**Looking for the right effective electron mass among crystals that contain potassium**

Out of 12 crystals that contain potassium, which one comes to an effective electron mass of 0.866 mₑ, within 0.030 mₑ? We check the candidates one after another with r2SCAN in the unnamed code. From previous calculations, the candidates have these values of band gap:

```json
[
  {"candidate": "CsKAgSbCl6 (F-43m)", "band gap (eV)": 1.6},
  {"candidate": "KAg2Cl3 (Immm)", "band gap (eV)": 2.2},
  {"candidate": "KBrO3 (R3m)", "band gap (eV)": 4.2},
  {"candidate": "KAsF6 (R-3)", "band gap (eV)": 6.5},
  {"candidate": "KAgSiO3 (C2/c)", "band gap (eV)": 2.1},
  {"candidate": "K4ZrCO6 (Imm2)", "band gap (eV)": 3.8},
  {"candidate": "K2ZnCdP2 (P-6m2)", "band gap (eV)": 0.6},
  {"candidate": "KLaZr2O6 (P4/mmm)", "band gap (eV)": 3.6},
  {"candidate": "K5Li3O4 (P-43m)", "band gap (eV)": 2.6},
  {"candidate": "KLiTa2O6 (R3)", "band gap (eV)": 3.5},
  {"candidate": "KLaSn2O6 (Pmm2)", "band gap (eV)": 2.3},
  {"candidate": "RbK2Nb3O9 (P3m1)", "band gap (eV)": 2.8}
]
```

The choice is guided by a pattern seen earlier in crystals that contain potassium. Those whose band gap is larger mostly have a larger effective electron mass. The first candidate is K2ZnCdP2, with an effective electron mass of 0.110 mₑ. The value lies below the target. A crystal with a larger band gap should help, so KBrO3 (4.2 eV) is next, giving 0.679 mₑ. The result is below the target, so we turn to a crystal with a larger band gap, namely KAsF6 (6.5 eV), which gives 0.890 mₑ. KAsF6 meets the target with 0.890 mₑ, after three runs.